Matching a required elastic constant C12 within a set of crystals that contain vanadium

Here the search runs over 15 crystals that contain vanadium. The aim is an elastic constant C12 of 182 GPa, within 6 GPa, and each candidate is calculated separately with SevenNet-0 in SevenNet. For each candidate, the formation energy is already known from previous calculations, and the table below gathers them.

```
candidate          formation energy (eV/atom)
VMo7N8 (P3m1)                           −0.56
NbVZn6 (P4/mmm)                         −0.10
ZrTiVN3 (I4mm)                          −1.42
TaV2Co6Ni3 (R-3m)                       −0.21
HfVB2 (P4/mmm)                          −0.10
ZrVN2 (P-6m2)                           −1.22
HfVCoSi2 (I-4m2)                        −0.66
VNi2Sn (Heusler)                        −0.15
Ta3V2N5 (P-6m2)                         −0.96
V3CdN (Pm-3m)                           −0.45
HfVWC2 (R3m)                            −0.48
VMnFe4 (P6_3mc)                         −0.05
HfTaVC2 (R3m)                           −0.62
V2CoRuSi2 (R-3m)                        −0.24
Hf2VCN2 (P-3m1)                         −1.24
```

In earlier results for crystals that contain vanadium, the crystals whose formation energy is higher mostly have an elastic constant C12 that is lower. This trend guides the choice. For V3CdN, the first candidate, the calculation gives an elastic constant C12 of 147 GPa. To bring the value up, we move to a lower formation energy and take HfVCoSi2, at −0.66 eV/atom. The calculation gives 185 GPa. Since the result is within the tolerance, the search has found its crystal.